Using PBEsol in VASP 6.6.1, calculate the work function of 9 films with (100) faces one by one until one comes to 4.39 eV within 0.06 eV.

The candidates and their mean nearest-neighbour distances, known from earlier runs:

| candidate | crystal structure | film | mean nearest-neighbour distance (Å) |
|---|---|---|---|
| Al2Cd(100) | Immm | 4.3 Å | 2.901 |
| VO2(100) | – | 11 Å, O at the surface | 1.844 |
| BaLa2Si3(100) | – | 7 Å, La at the surface | 2.797 |
| AlGa2Sb2As(100) | I-4m2 | 10.7 Å | 2.730 |
| CoCu4(100) | C2/m | 7.3 Å | 2.458 |
| PdSi(100) | Pnma | 5.5 Å | 2.393 |
| RhW(100) | Pmma | 13.2 Å | 2.636 |
| AlFe2B2(100) | Cmmm | 4.3 Å | 1.978 |
| CoSb2O6(100) | P4_2/mnm | 7.0 Å | 1.963 |

In earlier results for films with (100) faces, a smaller work function was mostly found together with a larger mean nearest-neighbour distance. This steers the choice. Began with RhW(100) and got 4.92 eV. The value is too high, so the next pick has a larger mean nearest-neighbour distance. Al2Cd(100), with 2.901 Å, gives 4.33 eV. This crystal meets the target of 4.39 eV. Search ended after two runs.